Target minimum direct gap of BaZrO3 (cubic perovskite): scan over isotropic strain

At which isotropic strain does the minimum direct gap of BaZrO3 (cubic perovskite) come to 3.21 eV, within 0.01 eV? Runs with PBE in the unnamed plane-wave code were made to find out. Only the settings -4.3, -0.8, 0 and +3.52 % were available for the runs.

The search began at 0 %, which gave 3.40 eV. The result exceeded the target, but a single run gave no direction. A second run at -4.3 % gave 3.49 eV.

The step had led away from the target, and a run on the other side at +3.52 % gave 3.22 eV. This was within the tolerance, and the search ended after three runs.